The question here is at which pressure the density of Si4SnC5 (P3m1) reaches 4.292 g/cm³, within 0.006 g/cm³. I answer it with calculations using PBE in VASP. The calculations can be set up at 0, 1.5, 3 and 6 GPa, and at no other settings.

The run at 3 GPa comes out at 4.231 g/cm³. The value so far is too low. Since pressure raises the density, the next run moves to 6 GPa, which gives 4.294 g/cm³. The result is within the tolerance, so no further runs are needed. The search took two runs in total.